At which strain along [001] under uniaxial stress does the mean nearest-neighbour distance of Al4SbP3 (P-43m) come to 2.4274 Å, within a tolerance of 0.0004 Å? This is established through calculations with PBEsol using ABINIT 10.8.3. Calculations can be performed only at the following settings: -1, 0, +1 and +2 %.

The search begins at 0 %, where the result is 2.4249 Å. It is known that stretching a crystal usually moves its atoms apart. As the value at this stage is too low, the search proceeds to +2 %, which gives 2.4304 Å.

A straight line through the last two runs reaches the target at about +0.9 %. The nearest available setting is +1 %, which gives 2.4275 Å. With 2.4275 Å at +1 %, the target is reached. The search thus concluded after three runs.

The complete set of runs is given in the table below, in chronological order.

```
strain (%)	mean nearest-neighbour distance (Å)
0	2.4249
2	2.4304
1	2.4275
```